### Search among films with (010) faces by electron affinity

Among 14 films with (010) faces, the aim is an electron affinity of 3.739 eV within 0.080 eV. Candidates are calculated one after another with HSE06 in VASP. All calculations use structures relaxed beforehand with PBEsol. From earlier calculations, the band gap of every candidate is already known, as listed below.

```
candidate        crystal structure                     film  band gap (eV)
SnSiO4(010)                      –    9 Å, O at the surface           3.76
Sr2BrCl3(010)                    –  13 Å, Br at the surface           5.76
Ru2Te3S(010)                     –   13 Å, S at the surface           0.66
AlAgSeS(010)                    Cc                   12.2 Å           2.75
Ge2SnTe2Se(010)                 Cm                    8.3 Å           0.69
ZnCdSe2(010)                    Cm                    4.1 Å           3.36
SiO2(010)                   Pna2_1                   10.6 Å           5.49
In3SbAsP(010)                   Cm                    8.7 Å           1.68
PdSeS(010)                  P2_1/c                    5.7 Å           1.32
ScAl2InO6(010)              P2_1/c                    7.7 Å           4.01
Lu3InN4(010)                  C2/m                    8.3 Å           1.27
Ge2TeS(010)                     Cm                    8.0 Å           1.21
In3Sb2As(010)                 Imm2                    6.8 Å           0.82
Ga2InSb2P(010)                Imm2                    4.3 Å           0.92
```

Since earlier results for films with (010) faces show a smaller electron affinity mostly where the band gap is larger, the candidates are chosen with this in mind.

Starting with PdSeS(010), the calculation gives 4.514 eV. The next candidate, ZnCdSe2(010), has a larger band gap (3.36 eV), as the last result was too high. It gives 3.174 eV. A straight line through the last two results puts the target at a band gap of about 2.50 eV. Of the candidates left, AlAgSeS(010) comes nearest (2.75 eV), and it gives 3.722 eV. With this crystal found, the search is complete after three runs.